For FeSbS (P2_1/c) I look for the share of Sb replaced by As that brings the lattice parameter b to 5.74 Å, give or take 0.01 Å, using PET-OMat-S in UPET. I can only run the calculations at 0, 25, 50, 75 and 100 %.

I start at 50 %, which gives 5.80 Å.

Too high. With a single run I cannot tell the direction, so I make a second run at 25 %, which gives 5.86 Å.

The linear estimate from the last two runs is about 75 %. Nearest setting available: 75 %. Result: 5.74 Å.

This is close enough to 5.74 Å, and the search ends.